**Finding the biaxial strain in the (0001) plane that gives Co (hcp) a chosen volume per atom**

This page records a search for the biaxial strain in the (0001) plane at which the volume per atom of Co (hcp) comes to 10.755 Å³, with a tolerance of 0.020 Å³. All runs use r2SCAN in the unnamed plane-wave code. We can run calculations at -0.8, 0, +0.8 and +1.6 % and at no other settings.

The search begins with a run at 0 %, giving 10.636 Å³. The value so far is too low. Since stretching a crystal usually gives it more volume, the next run moves to +0.8 %, which gives 10.751 Å³. This meets the target of 10.755 Å³ within the tolerance, so no further runs are needed.